## Finding the thickness of a film with (001) faces that gives NbC (rock salt) a set work function

Task: find the thickness of a film with (001) faces at which the work function of NbC (rock salt) reaches 3.60 eV within 0.01 eV, using PBE calculations in Quantum ESPRESSO 7.5. Runs can be made at 6.7, 9, 11.2 and 13.4 Å only.

The first run, at 11.2 Å, gives 3.71 eV.

Too high, so a probe at 9 Å follows and gives 3.60 eV.

The result is close enough to 3.60 eV, so the search is complete after two runs.